We calculate the volume per atom of YZn (CsCl type) with PET-OMat-S in UPET at several values of the pressure, and stop when it reaches 22.17 Å³ within 0.10 Å³. We restrict the search to 0, 2, 4 and 6 GPa, since the setup allows runs at these settings only.

The first result is 22.92 Å³, at 0 GPa. The current value is too high, and pressure lowers the volume per atom. The next run therefore uses 4 GPa and returns 21.51 Å³. By a linear estimate, the target lies at about 2.1 GPa. The run at 2 GPa, the nearest available setting, gives 22.16 Å³. With 22.16 Å³ at 2 GPa, we reach the target after three runs.

The following table collects every run from the steps above in the order we carried them out.

| pressure (GPa) | volume per atom (Å³) |
|---|---|
| 0 | 22.92 |
| 4 | 21.51 |
| 2 | 22.16 |